# Finding the share of Ge replaced by Ga at which TiWGe2 (Pmm2) attains a chosen lattice parameter b

Using r2SCAN in VASP, I searched for the share of Ge replaced by Ga at which the calculated lattice parameter b of TiWGe2 (Pmm2) equals 4.104 Å to within 0.004 Å. Calculations can be carried out only at the following settings: 0, 6.25, 12.5 and 25 %.

My first run used 12.5 % and gave a value of 4.116 Å. With the result above the target and no direction yet known, I tried 0 % next, which gave 4.078 Å.

From a linear estimate through the last two points, the target should lie at roughly 8.6 %. I chose 6.25 % as the nearest available setting, which gave 4.097 Å. For the adjacent settings 6.25 % and 12.5 %, the results enclose 4.104 Å but remain outside the tolerance. I found the closest agreement for 6.25 %, with 4.097 Å. Linear interpolation between 6.25 % and 12.5 % suggests that the target corresponds to about 8.6 %.